We want to find the biaxial strain in the (11-20) plane at which ZnSnO3 (R3c) attains a minimum optical phonon frequency of 95.35 cm⁻¹, to within 0.70 cm⁻¹. This is done with a series of calculations using PBEsol in the unnamed plane-wave code. Runs can be made at 0, +1, +2 and +3 %, but not at values in between or beyond these.

Starting at 0 %, we obtain 108.86 cm⁻¹. The first run already used a setting at one end of the available range, and its value came out too high. Only settings on one side of it are therefore left to try, so the search moves on to +1 %, which gives 104.55 cm⁻¹.

A linear estimate from the last two runs places the target at roughly +3.1 %, so the next run is at the nearest available setting, +3 %. It gives 95.07 cm⁻¹. With this result inside the tolerance, the search stops, having taken three runs in total.

The following table brings together all of these runs and keeps them in the order in which they were made.

```
strain (%)	min. optical phonon at Γ (cm⁻¹)
0	108.86
1	104.55
3	95.07
```